## Control of the mean nearest-neighbour distance of NbTeSe (P3m1) by way of the biaxial strain in the (0001) plane

The aim is to find the biaxial strain in the (0001) plane at which NbTeSe (P3m1) has a mean nearest-neighbour distance of 2.6599 Å, to within 0.0006 Å. Each run uses PBE+D3(BJ) in VASP. Runs can be performed at -3.6, -2.4, -1.2 and 0 % and at no other settings.

A first calculation at −2.4 % yields 2.6616 Å. So far the result is too high. It is known that stretching a crystal usually moves its atoms apart. The search therefore moves to −3.6 %, which gives 2.6586 Å. The search ends without a match. Settings −3.6 % and −2.4 % are neighbours, and their results bracket the target of 2.6599 Å. Neither is within the tolerance. The nearest result is 2.6586 Å, from −3.6 %. Linear interpolation places the target at about −3.1 %.